The question here is at which biaxial strain in the (100) plane the volume per atom of Ba3NbRhO7 (I4mm) reaches 16.1 Å³, within 0.1 Å³. Calculations with MACE-MPA-0 in MACE 0.3.16 are used to answer it. Calculations are available only at the following settings: -1.2, 0, +1.2 and +2.4 %.

Starting at 0 %, the result is 15.6 Å³.

With the result too low, we can rely on a simple physical fact: stretching a crystal usually gives it more volume. The setting that this suggests next is +1.2 %, and it gives 15.8 Å³.

From a linear estimate based on the last two runs, the target should be reached near +3.0 %. The closest setting we can use is +2.4 %, and it yields 16.1 Å³.

This is close enough to 16.1 Å³ to end the search, which took three runs in total.